### Screening crystals that contain cobalt for a chosen density

Among 13 crystals that contain cobalt, we are looking for one with a density of 9.8 g/cm³, within 0.3 g/cm³. We compute the density for one crystal after another, using MACE-MPA-0 in MACE. Here is the mean atomic mass of each candidate, known before the search starts.

| candidate | mean atomic mass (u) |
|---|---|
| Al3Co (R-3m) | 34.97 |
| CoPt3Si2Ge2 (Pm) | 105.70 |
| Co3Se4 (Fd-3m) | 70.38 |
| Co2Ni4Pd (R-3m) | 65.58 |
| Co5Pd3Si8 (Cm) | 52.41 |
| ZrCo2 (cubic Laves) | 69.70 |
| Al2CoAg (P3m1) | 55.19 |
| HfGa2Co2 (I4/mmm) | 87.16 |
| ZrHfCo4Si3Ge (Amm2) | 66.23 |
| MnFe2Co (R-3m) | 56.39 |
| Fe2CoPt (Cmmm) | 91.43 |
| Ta2CoRu (P4/mmm) | 130.48 |
| Al6CoCu (P-6m2) | 35.55 |

For crystals that contain cobalt, earlier results suggest that a higher mean atomic mass mostly goes with a higher density. That tells us which candidate to try. Our first choice is Ta2CoRu, and we get 14.3 g/cm³. The result exceeds the target. The next choice, Fe2CoPt, has a lower mean atomic mass of 91.43 u and gives 11.7 g/cm³. The linear estimate from the last two results is a mean atomic mass of about 62.89 u. We take Co2Ni4Pd (65.58 u), the closest one left, and get 9.3 g/cm³. A straight line through the last two results puts the target at a mean atomic mass of about 70.97 u. Of the crystals left, Co3Se4 comes closest with 70.38 u, and it gives 6.7 g/cm³. That went the wrong way: Co3Se4 took us away from the target. The mean atomic mass is only a rough guide. As the result falls short of the target, HfGa2Co2, with a higher mean atomic mass of 87.16 u, is calculated next and gives 9.9 g/cm³. This is the crystal we were looking for, so the search ends here.